Looking among crystals that contain indium for one with a given minimum direct gap

Among 12 crystals that contain indium, which one reaches a minimum direct gap of 2.020 eV, within 0.090 eV? Candidates are calculated one by one with LAK in VASP. The crystal structures had been relaxed with PBEsol before these calculations.

Below is the mean atomic mass of each candidate, which is known in advance.

| candidate | mean atomic mass (u) |
|---|---|
| GaInCu2Se4 (I-4) | 78.44 |
| In2TeS (Pmn2_1) | 97.32 |
| GaIn3P4 (R3m) | 67.26 |
| Y2AlInN4 (R3m) | 46.96 |
| AlInSbAs (Pmm2) | 84.62 |
| LiHf2InO6 (Pmm2) | 57.47 |
| Li4VInO6 (Cm) | 24.13 |
| AlInO3 (I4/mcm) | 37.96 |
| InTlS2 (R-3m) | 95.83 |
| Al4Ga3InN8 (Pm) | 34.00 |
| Ga2InN3 (Immm) | 49.38 |
| Y2ScInO6 (R3) | 43.36 |

To pick the next candidate, it helps that earlier results for crystals that contain indium show the minimum direct gap mostly falling as the mean atomic mass rises: a higher mean atomic mass tends to mean a smaller minimum direct gap. The first candidate is In2TeS, and its minimum direct gap comes out as 1.690 eV. The value falls short, so the choice falls on InTlS2, which has a lower mean atomic mass of 95.83 u. It gives 2.106 eV. It falls within the tolerance, so the crystal has been found.